### Finding the pressure that gives Fe2SiSn (P-6m2) a chosen volume per atom

Using PBEsol in GPAW, I searched for the pressure at which Fe2SiSn (P-6m2) has a volume per atom of 14.26 Å³, with a tolerance of 0.05 Å³. Because the available runs cover just 0, 3, 6 and 9 GPa, the question can only be answered to the resolution of these settings.

At 0 GPa, the first calculation gives 14.65 Å³. It is known that pressure lowers the volume per atom. As the result up to this point was too high, this pointed towards 3 GPa, which gave 14.39 Å³. Moving in the same direction but further, to 6 GPa, gives 14.16 Å³. The search found no setting within the tolerance. The results for 3 GPa and 6 GPa, which are neighbours, lie on either side of the target of 14.26 Å³. Of these, 6 GPa is closer, with 14.16 Å³. By linear interpolation, the target would be reached at about 4.7 GPa.